Which of 10 crystals that contain titanium has a formation energy of −2.72 eV/atom, within 0.09 eV/atom? The formation energy is determined for one candidate at a time with Quantum ESPRESSO 7.5 using PBEsol. For each of the candidates, the mean nearest-neighbour distance has already been calculated in earlier work, and these values are collected in the table below.

| candidate | structure | mean nearest-neighbour distance (Å) |
|---|---|---|
| Ti2NiPtSi2 | Pmn2_1 | 2.422 |
| TiMo3 | Cmmm | 2.688 |
| HfTiN2O | I4mm | 1.921 |
| Ti2SO | Imm2 | 2.234 |
| TiTaCo2Si2 | Pmn2_1 | 2.367 |
| TiNiSi2 | P4/mmm | 2.572 |
| ZrHf2TiO8 | I-42m | 1.975 |
| Ba2TiSnO6 | P4/mmm | 2.163 |
| NaTiO3 | P4mm | 1.959 |
| CaTiCl5 | C2/c | 2.424 |

For crystals that contain titanium, earlier results show that the mean nearest-neighbour distance and the formation energy mostly rise together, with a larger mean nearest-neighbour distance usually coinciding with a higher formation energy, and the search made use of this. Calculated first, CaTiCl5 has a formation energy of −1.94 eV/atom. Too high a result leads next to Ti2SO, whose mean nearest-neighbour distance of 2.234 Å is smaller, and the calculation gives −1.90 eV/atom. Against expectation, Ti2SO takes the search further from the target, showing that the mean nearest-neighbour distance does not account for everything. Because the last value is too high, ZrHf2TiO8 is chosen next for its smaller mean nearest-neighbour distance of 1.975 Å, yielding −3.48 eV/atom. Joining the last two results by a straight line suggests a mean nearest-neighbour distance near 2.100 Å. The nearest remaining candidate is Ba2TiSnO6, with 2.163 Å, for which the result is −2.76 eV/atom. The crystal thus satisfies the requirement, and the search concluded after four runs.